**Finding the biaxial strain in the (001) plane that gives YInN2 (P4/nmm) a target mean nearest-neighbour distance**

This section finds the biaxial strain in the (001) plane that gives YInN2 (P4/nmm) a mean nearest-neighbour distance of 2.3236 Å. The tolerance is 0.0020 Å. PBE calculations in the unnamed code are used. Calculations can be done at -0.75, 0, +0.75 and +1.5 % only.

First run: 0 %, giving 2.3069 Å. This is too low. One run does not show which way to go, so a second run is made at +0.75 %. It gives 2.2923 Å. A straight line through the last two runs reaches the target at about -0.86 %. The nearest available setting is -0.75 %. It gives 2.3222 Å. The target is met within the tolerance, and the search is complete.

The table below lists all runs in the order they were made.

| strain (%) | mean nearest-neighbour distance (Å) |
|---|---|
| 0 | 2.3069 |
| 0.75 | 2.2923 |
| -0.75 | 2.3222 |